Aim: find which of 13 crystals of space group P-3m1 that contain sulfur reaches an elastic constant C13 of 43.68 GPa, give or take 1.00 GPa. Method PET-OMat-S, program UPET, one crystal at a time. For each candidate the formation energy is already known from earlier calculations, as follows.

| candidate | formation energy (eV/atom) |
|---|---|
| CrCuS2 | −0.4508 |
| Hf2InS3 | −1.1746 |
| Bi2SbS3 | −0.0485 |
| MgPb2S3 | −0.7933 |
| Ca3SeS2 | −2.1082 |
| GeSn2S3 | −0.3409 |
| MnZnS2 | −0.5087 |
| Ti2InS3 | −1.0955 |
| Zr2InS3 | −1.2551 |
| Mg2SnS3 | −1.0431 |
| Sr4HgSnS6 | −1.4664 |
| Nb2InAsS4 | −0.7579 |
| Ba4HgSnS6 | −1.4077 |

For crystals of space group P-3m1 that contain sulfur, earlier results suggest that the elastic constant C13 is mostly higher where the formation energy is higher. I pick candidates on that basis.

The first crystal I calculate is Zr2InS3, with an elastic constant C13 of 19.28 GPa. Too low, so next a crystal with a higher formation energy: GeSn2S3, at −0.3409 eV/atom. It gives 46.28 GPa. The linear estimate from the last two results is a formation energy of roughly −0.4289 eV/atom. The closest remaining candidate is CrCuS2, at −0.4508 eV/atom. Result: 64.96 GPa. CrCuS2 does not follow the guide: its result is further off. So formation energy is not the only thing that matters, and I continue. Since the value is too high, I pick Ti2InS3, whose formation energy is lower at −1.0955 eV/atom. Result: 23.10 GPa. Linear estimate: a formation energy of about −0.7785 eV/atom. Among the remaining crystals MgPb2S3 comes closest at −0.7933 eV/atom. It gives 44.19 GPa. It matches 43.68 GPa within the tolerance, so this is the crystal I wanted.